## Which of the sheets that contain iodine has the required energy above the bulk

We searched 8 sheets that contain iodine for an energy above the bulk of 0.376 J/m² (tolerance 0.005 J/m²), calculating one candidate after another with PET-OMat-S+D3(BJ) in UPET. The mean nearest-neighbour distance of each candidate is already known from earlier calculations:

| candidate | form | mean nearest-neighbour distance (Å) |
|---|---|---|
| AsI3 | 4 layers | 2.86 |
| YSbI6 | 2 layers | 3.02 |
| MgCdI4 | single layer | 2.94 |
| As4P3I3 | single layer | 2.56 |
| CrI2 | single layer | 2.73 |
| Sb2IBrO2 | 2 layers | 2.58 |
| NdIO | single layer | 2.71 |
| GaCuI4 | 2 layers | 2.73 |

For sheets that contain iodine, earlier results show that a larger mean nearest-neighbour distance mostly goes with a lower energy above the bulk. The choice of candidate follows this.

The first candidate is YSbI6, with an energy above the bulk of 0.208 J/m².

That is too low, so next is a crystal with a smaller mean nearest-neighbour distance: As4P3I3, at 2.56 Å. It gives 0.373 J/m².

So this is the one, and the search is complete after two runs.